This report covers a search for the share of Li replaced by Na that gives Li3TaSe3S (R3m) a lattice parameter c of 11.26 Å within 0.10 Å, based on PBEsol calculations in the unnamed plane-wave code. Only 0, 33.3, 66.7 and 100 % are available as settings for the runs.

The initial calculation is made at 100 % and returns 12.53 Å. Setting 33.3 % was chosen next. The first run, at the end of the available range, had given a value above the target, which leaves only settings on one side. The run with 33.3 % gives 11.51 Å. Correct direction, insufficient step. Continuing to 0 % gives 10.94 Å. The search stops here without a result inside the tolerance. The target, 11.26 Å, falls between the values from the neighbouring settings 0 % and 33.3 %. Setting 33.3 % gives the closest value, 11.51 Å. By linear interpolation, the target would be reached at about 19 %.